## Search over pressure for a target lattice parameter a of AlP (zinc blende)

We search for the pressure that brings the lattice parameter a of AlP (zinc blende) to 5.33 Å ± 0.01 Å, using PBEsol in ABINIT. Only 0, 2, 4, 6 and 8 GPa can be used as settings for the runs.

Starting from 0 GPa gives 5.48 Å.
Because pressure usually shortens the lattice parameters, a value that is too high points to 4 GPa as the next setting. That run gives 5.40 Å.
By a linear estimate, the target lies at about 7.5 GPa. The next run uses 8 GPa, the nearest available, and gives 5.33 Å.
That matches the target of 5.33 Å within the tolerance, and the search stops here.